## Determination of the pressure that yields a prescribed lattice parameter a in ScZnAlC2 (P-4m2)

A sequence of runs with PBEsol in VASP 6.6.1 is carried out to identify the pressure at which the lattice parameter a of ScZnAlC2 (P-4m2) equals 3.5867 Å within 0.0050 Å. The settings considered here are restricted to 0, 4, 8 and 12 GPa.

An initial run is made at 0 GPa and results in 3.6546 Å.

It is known that pressure usually shortens the lattice parameters. With the current value too high, the calculation was therefore repeated at 8 GPa, which yielded 3.5895 Å.

The target of 3.5867 Å is thus reached at 8 GPa, with 3.5895 Å.